Finding the biaxial strain in the (001) plane that gives Hf2Nb2Mo2C5 (Cm) a chosen volume per atom

The biaxial strain in the (001) plane is adjusted until the volume per atom of Hf2Nb2Mo2C5 (Cm) lies within 0.1 Å³ of 11.7 Å³. Each run uses PBEsol as implemented in VASP 6.6.1. The available runs cover the settings -1.6, -0.8, 0, +0.8 and +1.6 %. No other setting can be run.

At 0 %, the result is 12.0 Å³.

The last result was too high. The correction follows from the fact that stretching a crystal usually gives it more volume. The next run was made at −1.6 %. This gave 11.7 Å³. With this result, the target of 11.7 Å³ is met within the tolerance. The search is complete.